At which biaxial strain in the (0001) plane does the volume per atom of MgZn4O5 (R3m) reach 12.127 Å³, within 0.020 Å³? This section answers the question with PBE calculations in VASP. Calculations are available only at -2.25, -1.5, -0.75 and 0 %.

The initial run is made at -2.25 % and gives 12.004 Å³. It is known that stretching a crystal usually gives it more volume. Given a result that is too low, the search continued with -0.75 %, which gave 12.234 Å³. A straight line through the last two runs reaches the target at about -1.45 %. The nearest available setting is -1.5 %, which gives 12.119 Å³. The search ends at -1.5 % with a value of 12.119 Å³, which lies within the tolerance.